**Selection among crystals that contain potassium by elastic constant C44**

The target is an elastic constant C44 of 31.5 GPa, with a tolerance of 1.0 GPa, and the candidates are 13 crystals that contain potassium. Their elastic constant C44 is calculated individually with PBE in VASP. Earlier calculations provide the volume per atom for all candidates. These values are collected below.

```
candidate	volume per atom (Å³)
K2NbBiO6 (Fm-3m)	14.0
K8SeO3 (Pm-3m)	26.7
KBiS2 (R-3m)	27.9
KAuSeO6 (P312)	15.4
KNaHI (P4mm)	32.8
K2Ca2BiAs (P4mm)	37.8
KInSn (half-Heusler)	34.9
KZnF3 (cubic perovskite)	14.1
KLi2PS4 (I-42m)	21.9
K2AlAgCl6 (Fm-3m)	26.0
K3Sb (P6_3/mmc)	44.2
KMgSb (P4/nmm)	32.6
KInBr2 (P-3m1)	38.0
```

In earlier results for crystals that contain potassium, the volume per atom and the elastic constant C44 mostly move in opposite directions, a larger volume per atom corresponding to a lower elastic constant C44. This trend directs the search.

1. The first calculation, for K3Sb, yields an elastic constant C44 of 4.5 GPa.
2. The value lies below the target. Choosing a smaller volume per atom, the next candidate is KMgSb at 32.6 Å³, giving 11.3 GPa.
3. Being below the target, the result points to a crystal with a smaller volume per atom. For K2AlAgCl6, with 26.0 Å³, the calculation gives 8.2 GPa.
4. Against the expected tendency, K2AlAgCl6 lies further from the target than the previous candidate. The volume per atom is thus not the only factor, and the search goes on. Since the value is too low, the search moves to a smaller volume per atom and takes KZnF3 (14.1 Å³), which yields 31.5 GPa.

This is the crystal that was looked for, and the search stops here.